**A target volume per atom among crystals of space group P1 that contain oxygen**

Which of 16 crystals of space group P1 that contain oxygen has a volume per atom of 13.12 Å³, within 0.20 Å³? Candidates are calculated one at a time with PBE+U using VASP.

The mean atomic masses of all candidates are known in advance. They are shown below.

| candidate | mean atomic mass (u) |
|---|---|
| Zn7Fe2CoO10 | 39.4 |
| Ca5V3Fe2O14 | 28.7 |
| Sr4Mn2Fe7O17 | 37.4 |
| Li6Mn5O10 | 22.7 |
| La4ZnFeO8 | 57.5 |
| VMn5Cr6O16 | 31.9 |
| TiVMn4O8 | 31.9 |
| CdNi3O4 | 44.1 |
| Ti2MnCrO6 | 29.9 |
| V2InSbO6 | 43.4 |
| NaTi2V6O13 | 28.7 |
| V8Zn3CoO16 | 32.8 |
| Li3Mn2CoO6 | 23.8 |
| Sr2Sc2FeO6 | 37.9 |
| V2InSe2O10 | 35.6 |
| K2V2In2O7 | 40.1 |

Among crystals of space group P1 that contain oxygen, a higher mean atomic mass usually goes with a larger volume per atom. The search uses this to pick the next candidate.

The first crystal tried is Li6Mn5O10, with a volume per atom of 10.34 Å³. The result is below the target. The next candidate should have a higher mean atomic mass. That is Sr4Mn2Fe7O17, at 37.4 u, which gives 13.06 Å³. The result is within the tolerance of the target. This crystal is the answer, found after two runs.